Setting the biaxial strain in the (0001) plane so that GaInS2 (R3m) has the required minimum direct gap

Problem: at which biaxial strain in the (0001) plane does the minimum direct gap of GaInS2 (R3m) reach 1.383 eV, to within 0.040 eV? This is answered by calculations with PBE+D3(BJ) in VASP. We may carry out runs at -2, -1, 0, +1 and +2 % and at no intermediate or additional settings.

We start at +1 % and obtain 0.755 eV. The result is too low. To find the direction a second run is needed: at 0 % it gives 0.956 eV. A straight line through the two latest results meets the target near -2.1 %, so the next run is at -2 %: 1.376 eV. The result agrees with the target of 1.383 eV within the tolerance, so no further runs are needed.

The table below lists every run described above, in the order in which it was carried out.

```
strain (%)  minimum direct gap (eV)
1                             0.755
0                             0.956
-2                            1.376
```